Which of 13 crystals that contain nitrogen reaches a shear modulus of 149.13 GPa within 4.00 GPa? I address this with MACE-MPA-0 calculations in MACE 0.3.16, one candidate after another.

Earlier calculations give the formation energy for each candidate, as summarised below.

```
candidate           formation energy (eV/atom)
Hf3VCN3 (Amm2)                           -1.45
HfTa2NbN4 (P3m1)                         -1.27
ZrHfN2 (P4/nmm)                          -1.78
Hf4TaNb2VN8 (Fmm2)                       -1.42
Al2GaInP2N2 (Pm)                         -0.46
Al4Ga4As5PN2 (Cm)                        -0.43
TiTaN2 (P-3m1)                           -1.25
Al5GaP3N3 (P3m1)                         -0.76
ZrIn2N3 (Immm)                           -0.28
Sc3AlGaN5 (Cm)                           -1.37
MgGaInSnN4 (Pm)                          -0.29
Cd2SiSnN4 (Pc)                           -0.17
ZrTiCr2N4 (Pmm2)                         -1.06
```

Among crystals that contain nitrogen, a higher formation energy has mostly gone with a lower shear modulus in earlier results, and I rely on this to choose among the candidates.

MgGaInSnN4 is calculated first and gives 61.64 GPa. The result falls short of the target. I therefore choose TiTaN2, whose formation energy is lower at -1.25 eV/atom, and obtain 147.07 GPa. The value agrees with 149.13 GPa within the tolerance, so this crystal is the answer to the search.